## Screening films with (101) faces for a target electron affinity

The task is to find, among 13 films with (101) faces, one whose electron affinity is 2.568 eV within 0.100 eV. Calculations use PBEsol in the unnamed code, one crystal at a time. The table lists the band gap of every candidate, taken from earlier calculations.

```
candidate       crystal structure                    film  band gap (eV)
GeO2(101)                  rutile                  12.1 Å           1.70
Ba3Sc2O6(101)              I4/mmm                   8.1 Å           2.86
TiO2(101)                I4_1/amd                   3.5 Å           3.10
Zr5S2O8(101)                    –  15 Å, S at the surface           2.13
ZrO2(101)                P4_2/nmc                   5.9 Å           3.61
HfGeO4(101)                I4_1/a                  13.2 Å           3.42
ScVO4(101)                 I4_1/a                  13.2 Å           2.50
HfO2(101)                P4_2/nmc                  14.6 Å           4.15
SrAlGaSe4(101)             P4/nbm                   7.2 Å           1.94
BeO(101)                 P4_2/mnm                  11.6 Å           5.61
LaZnPO(101)                P4/nmm                   3.6 Å           1.79
SrCu2S2(101)               I4/mmm                  10.7 Å           0.69
LaNbO4(101)                I4_1/a                   4.9 Å           4.35
```

Earlier results for films with (101) faces show that those with a larger band gap mostly have a smaller electron affinity. This guides the choice here. Calculated first, ZrO2(101) has an electron affinity of 3.042 eV. Above the target. A larger band gap is tried with HfO2(101) (4.15 eV), which gives 2.650 eV. This is the crystal the search was for, and no further candidate is checked.